Determination of the strain along [110] under uniaxial stress at which LaNi2P2 (I4/mmm) attains a target transverse strain

The question addressed was at which strain along [110] under uniaxial stress the transverse strain of LaNi2P2 (I4/mmm) attains -0.723 %, within 0.080 %. It was answered by PBE calculations performed with SIESTA 5.4.2. No runs can be carried out except at -2, -1, +1 and +2 %.

The starting point was -2 %, for which 0.972 % was found. A value that is too high has been obtained up to this point. Since a crystal that is stretched in one direction usually shrinks across it, the setting +1 % is selected next, and the result is -0.351 %. The last two results, joined by a straight line, place the target at about +1.8 %. At +2 %, the nearest setting available, -0.682 % was obtained. The tolerance is met, and the search is concluded with three runs in total.